Among 9 crystals of space group Pmc2_1 that contain germanium, one with a mean nearest-neighbour distance of 2.39 Å to within 0.01 Å was sought. Candidates were calculated one at a time with r2SCAN in the unnamed plane-wave code. Each candidate's mean atomic mass, known before the search, is shown below.

| candidate | mean atomic mass (u) |
|---|---|
| CoPdGe2 | 77.65 |
| CoNiGe2 | 65.72 |
| PdIrGe2 | 110.97 |
| Pt2SiGe | 122.72 |
| NiPdSiGe | 66.46 |
| Zr2WMoSi4Ge4 | 72.09 |
| PdPtSiGe | 100.55 |
| NiPtSiGe | 88.62 |
| Pd2SiGe | 78.39 |

For crystals of space group Pmc2_1 that contain germanium, earlier results indicate that the mean nearest-neighbour distance is mostly larger where the mean atomic mass is higher. This relation was used to choose candidates.

The first candidate is CoNiGe2, with a calculated mean nearest-neighbour distance of 2.32 Å.

Since the value is below the target, the next choice is CoPdGe2, whose mean atomic mass is higher at 77.65 u. The result is 2.37 Å.

From a straight line through the two most recent results, the target corresponds to a mean atomic mass of roughly 82.42 u. The nearest remaining candidate, Pd2SiGe (78.39 u), gives 2.46 Å.

Based on the results so far and the rule guiding the search, the sought crystal should have a mean atomic mass between 77.65 u and 78.39 u. None of the untried candidates falls in this interval, so the search ended without a match after three runs. The closest result was that of CoPdGe2, at 2.37 Å.